The task is to find the share of In replaced by Ga at which the volume per atom of Y2Sc2In3N7 (Imm2) reaches 12.339 Å³, within 0.060 Å³. This is answered by calculations with PBEsol in VASP. The settings for which runs can be made are limited to 0, 33.3, 66.7 and 100 %. Values between or beyond these cannot be calculated.

The initial calculation at 0 % yields 12.715 Å³. The first run, at the extreme setting, gave a value that was too high, which leaves only one direction open. The run at 33.3 % comes next and yields 12.320 Å³. The result agrees with the target of 12.339 Å³ within the tolerance, so the search is complete after two runs. By interpolation between the runs, a value of exactly 12.339 Å³ corresponds to about 31.7 %.